Out of 8 crystals of space group C222, the aim was to find one with a band gap of 4.194 eV, allowing 0.200 eV. Candidates were calculated one after another with PBE in VASP 6.6.1. The calculations started from structures that had been relaxed with PBEsol. We already had the mean atomic mass for all candidates, as shown in the table.

<table>
<tr><th>candidate</th><th>mean atomic mass (u)</th></tr>
<tr><td>InSn</td><td>117</td></tr>
<tr><td>ZrSi2O6</td><td>27</td></tr>
<tr><td>ZrHf3O8</td><td>63</td></tr>
<tr><td>W2MoSi6</td><td>70</td></tr>
<tr><td>Hf2SnO6</td><td>64</td></tr>
<tr><td>CuAuSn8</td><td>121</td></tr>
<tr><td>HfSi2O6</td><td>37</td></tr>
<tr><td>TiSi2O6</td><td>22</td></tr>
</table>

Earlier data on crystals of space group C222 showed a higher mean atomic mass mostly paired with a smaller band gap. The next candidate was chosen with this in mind. For the first candidate, ZrSi2O6, the calculation gave 5.103 eV. The last value exceeded the target, so ZrHf3O8, with its higher mean atomic mass of 63 u, was calculated next, giving 4.290 eV. With the value inside the tolerance around the target of 4.194 eV, this crystal was the answer, found after two runs.